## Matching a wanted ionisation energy among films with (0001) faces

This section looks for one among 14 films with (0001) faces with an ionisation energy of 2.024 eV, within 0.200 eV. Candidates are calculated one at a time with PBEsol in VASP. All structures had first been relaxed with PBE. Below, the band gap of each candidate is given. All values stem from earlier calculations.

| candidate | crystal structure | film | band gap (eV) |
|---|---|---|---|
| Y2O3(0001) | R-3c | 15.2 Å | 2.4 |
| ScInO3(0001) | R-3 | 19.4 Å | 2.7 |
| Rh2S3(0001) | R-3c | 10.6 Å | 0.3 |
| GeO2(0001) | P3_221 | 7.7 Å | 2.5 |
| Sc2O3(0001) | R-3c | 7.2 Å | 4.7 |
| ScAl2N3(0001) | P-3m1 | 12.7 Å | 2.7 |
| Al2O3(0001) | R-3c | 4.4 Å | 3.4 |
| Ge5S4O6(0001) | – | 10 Å, S at the surface | 1.1 |
| LiTaO3(0001) | R-3 | 19.3 Å | 4.4 |
| SiO2(0001) | P3_121 | 7.3 Å | 3.5 |
| K3P(0001) | P6_3/mmc | 15.2 Å | 0.2 |
| LaCl3(0001) | P6_3/m | 8.8 Å | 3.7 |
| SnO2(0001) | P3_221 | 6.4 Å | 1.4 |
| Sn3N4(0001) | P6_3/m | 3.5 Å | 1.1 |

Earlier results for films with (0001) faces show that those with a larger band gap mostly have a higher ionisation energy. This guides the choice.

The first candidate is Rh2S3(0001). Its ionisation energy comes out as 5.264 eV. This lies above the target. A crystal with a smaller band gap is tried next: K3P(0001), at 0.2 eV. The result is 2.108 eV. This crystal fits. Two runs were made in all.